The aim here is to find the biaxial strain in the (0001) plane at which La4Y2O9 (R3) attains a strain normal to the plane of 1.20 %, to within 0.10 %. The answer comes from calculations with PBEsol, run in Quantum ESPRESSO 7.5. Within this study, a crystal can be computed at -1, -0.5, +0.5 and +1 % only.

A first calculation at +1 % yields −1.23 %.

It is well established that a crystal that is stretched in a plane usually gets thinner across it. As the current result was too low, the setting −0.5 % was the sensible next choice, and it returned 0.60 %.

The two latest results, joined by a straight line, suggest about −0.99 %. At −1 %, the closest available value, the calculation gives 1.21 %.

That is close enough to the target of 1.20 %, so the search stops after three runs.